Calculations with PBEsol in VASP were run to find the shear strain between [110] and [001] that brings the mean nearest-neighbour distance of TiTaRu2 (P4/mmm) to 2.667 Å, within 0.002 Å. Calculations can only be run at 0, +1.5, +3 and +4.5 %.

The first run, at 0 %, gives 2.681 Å.

Because the opening run already used the outermost setting and came out too high, the search could move in one direction only. The next run used +3 %, with the result 2.654 Å.

A straight line through the last two runs reaches the target at about +1.6 %. The nearest available setting is +1.5 %, which gives 2.668 Å.

Since the result falls within the tolerance of the target, the search ends.